In this example we want to find the strain along [010] under uniaxial stress at which the minimum direct gap of InI (Cmcm) comes to 1.82 eV, within 0.01 eV. We answer this with calculations using HSE06@PBE in GPAW 26.7.0. It is important to know that the atomic positions and cell shapes came from an earlier relaxation with r2SCAN. Only -1.6, -0.8, 0, +0.8 and +1.6 % are available as settings for the runs, and any answer must be chosen from among them.

A first run at 0 % gives us 1.76 eV.
The value falls short of the target, but we need a second point to see the trend. At +1.6 % we obtain 1.81 eV.
This is close enough to 1.82 eV to count as a match, so no further runs are needed. In total we made two runs.